At what pressure does the maximum zone-centre phonon frequency without LO shift of BeCdNCl (P3m1) reach 1151.0 cm⁻¹, within 8.0 cm⁻¹? We answer this with PET-OMAD-S calculations in UPET. Runs are limited to 0, 5, 10 and 20 GPa, and no intermediate settings are available.

We begin at 0 GPa, which gives 1106.4 cm⁻¹.

A value that is too low at the outermost setting leaves only one direction for the search. The next run therefore used 5 GPa, and the value obtained was 1155.5 cm⁻¹.

This lies within the tolerance, and the search is complete after two runs in total.

An interpolation between the runs places the exact value of 1151.0 cm⁻¹ at about 4.54 GPa.